Which of 9 crystals of space group P-4m2 has a minimum direct gap of 0.268 eV, within 0.040 eV, is determined by calculating the minimum direct gap for one candidate at a time with PBE+D4 in CP2K.

Each candidate is listed below with its known mean atomic mass.

| candidate | mean atomic mass (u) |
|---|---|
| HgZnTe2 | 130 |
| AlGa2InAs4 | 73 |
| Al2SbAs | 63 |
| MgZnO2 | 30 |
| Al4BiSb3 | 85 |
| GaInP2 | 62 |
| B2SbAs | 55 |
| ZnHgS2 | 83 |
| Ga2SbP | 73 |

For crystals of space group P-4m2, earlier results indicate that the minimum direct gap is mostly smaller where the mean atomic mass is higher. Candidates are chosen accordingly.

1. Calculation of the first candidate, MgZnO2, yields 1.787 eV.
2. As the last value lies above the target, Al4BiSb3, with a higher mean atomic mass of 85 u, follows. It yields 1.108 eV.
3. A higher mean atomic mass is sought because the last value is too high. The candidate HgZnTe2 (130 u) is taken and gives 0.223 eV.

From the results so far and the rule guiding the search, a mean atomic mass between 85 u and 130 u is indicated for the wanted crystal. No untried candidate falls in this range, and the search is ended after three runs. The closest result was obtained for HgZnTe2, with 0.223 eV.